This memo records a search for the biaxial strain in the (001) plane at which Ga4Sb2AsP (Cm) has a density of 5.17 g/cm³, within 0.01 g/cm³, using PBEsol in VASP. Only the settings -1.6, -0.8, 0, +0.8 and +1.6 % can be run.

The first run, at 0 %, gives 5.28 g/cm³. The current value is too high. Since stretching a crystal usually lowers its density, the next run uses +1.6 %. It gives 5.17 g/cm³. This is within tolerance of the target, and the search ends.